Selecting one of the crystals of four elements by Young's modulus

Which of 11 crystals of four elements has a Young's modulus of 62.4 GPa, within 5.0 GPa? I calculated the Young's modulus with MACE-MPA-0+D3(BJ) in MACE, one candidate at a time. Earlier calculations give the formation energy of all candidates, as listed below.

| candidate | structure | formation energy (eV/atom) |
|---|---|---|
| Mg2Zn3HgS6 | P3m1 | -0.947 |
| Zn2Ga3InO8 | Cm | -1.871 |
| CsScHf2O6 | Amm2 | -3.271 |
| PrSc3B4O12 | R32 | -3.244 |
| Hf2Sn2Se7S | Cm | -0.920 |
| YAlGaN3 | Cm | -1.261 |
| CaCdSn2O6 | R3 | -2.112 |
| Zn3Hg3SeS5 | P3m1 | -0.476 |
| LaLuSc2O6 | R3 | -3.777 |
| Bi2Sb2Te3Se3 | C2/m | -0.284 |
| LaScAl2O6 | P-3m1 | -3.331 |

I relied on a trend seen in earlier results for crystals of four elements: where the formation energy is higher, the Young's modulus mostly falls.

1. My first calculation was for YAlGaN3. The result is 174.9 GPa.
2. Since the result is too high, the next candidate has a higher formation energy. I chose Bi2Sb2Te3Se3 (-0.284 eV/atom), which gives 41.6 GPa.
3. A straight line through the last two results puts the target at a formation energy of about -0.436 eV/atom. Of the remaining candidates, Zn3Hg3SeS5 comes nearest, at -0.476 eV/atom. It gives 48.8 GPa.
4. Too low, so I looked for a lower formation energy and took Hf2Sn2Se7S (-0.920 eV/atom). The result is 42.3 GPa.
5. Against the rule of thumb, Hf2Sn2Se7S took the result further from the target. The formation energy alone does not decide the outcome, and the search goes on. Since the result is too low, the next candidate has a lower formation energy. I chose Mg2Zn3HgS6 (-0.947 eV/atom), which gives 59.3 GPa.

This crystal is the one I was looking for.